The question is which pressure brings the lattice parameter a of NbWO4 (Cmmm) to 6.962 Å within 0.002 Å. It is answered by runs with PBEsol in CP2K. Results can be obtained at 0, 2, 4 and 6 GPa only.

The search starts at 0 GPa. The result is 6.976 Å. So far the value is too high. It is known that pressure usually shortens the lattice parameters. This points to 2 GPa as the next setting. The result is 6.962 Å. This is within the tolerance of the target. The search ends with two runs in total.